We want a crystal with a band gap of 3.20 eV, to within 0.20 eV, from a list of 12 crystals that contain chlorine. The calculations, with AM05 in Quantum ESPRESSO, go one candidate at a time. These calculations start from structures that had already been relaxed, using PBEsol rather than the method applied here. To guide the choice, the table below gives the mean atomic mass of each candidate, which is known in advance.

```
candidate,mean atomic mass (u)
K5ICl4 (R-3m),46.4
Cs2LiGaCl6 (Fm-3m),55.5
Cs2GaCuCl6 (Fm-3m),61.2
KClO3 (P2_1/m),24.5
Li2HClO (Pnma),13.3
Cs2GaAgCl6 (Fm-3m),65.6
Ru2NClF2 (Pmmm),48.3
Ti2NClF2 (Pmmm),30.5
Cs2SnPbCl6 (P4/m),80.4
Li2HSeCl (Imma),25.9
Bi4PClO4 (C2/m),96.6
K2IClO6 (Pm),33.7
```

Earlier results for crystals that contain chlorine show that those with a higher mean atomic mass mostly have a smaller band gap. This trend guides the choice among the candidates.

The calculation for Ti2NClF2, the first candidate, gives 0.00 eV. Too low, so we move to a lower mean atomic mass. The choice is Li2HClO, whose mean atomic mass is 13.3 u, and its result is 5.36 eV. A straight line through the last two results puts the target at a mean atomic mass of about 20.2 u. Of the candidates left, KClO3 comes nearest (24.5 u), and it gives 5.44 eV. Contrary to what the mean atomic mass suggested, KClO3 takes the result further from the target. The rule of thumb has its limits, and we carry on. To bring the value down toward the target, we take Li2HSeCl, with a higher mean atomic mass of 25.9 u. Its result is 3.21 eV. The value now falls within the accepted range around the target, so this is the crystal the search was after.